Among 11 crystals of space group Imm2 that contain sulfur, find one with a volume per atom of 18.416 Å³ to within 0.500 Å³. Each candidate needs its own PET-MAD-S 1.6 calculation in UPET.

The known values of mean atomic mass for the candidates are as follows.

```
candidate     mean atomic mass (u)
GeBi2Te2S2                  115.70
CdHg4Se4S                   126.27
Cu2SnS3                      57.00
SnPb4Te3SeS                 144.13
Au2SnS3                     101.47
SnPb4Te2SeS2                134.58
Zn2HgS3                      71.25
SnPb4TeSeS3                 125.03
PtReTe2S2                   116.77
Zn2BeS3                      39.33
Zn2BeSeS2                    47.14
```

Among crystals of space group Imm2 that contain sulfur, a higher mean atomic mass mostly goes with a larger volume per atom. We use this to choose the next candidate.

1. First up is Cu2SnS3, with a result of 19.999 Å³.
2. This is above the target. Next comes Zn2BeSeS2, whose mean atomic mass is lower: 47.14 u. It gives 18.680 Å³.

That is the crystal we wanted. It took two runs.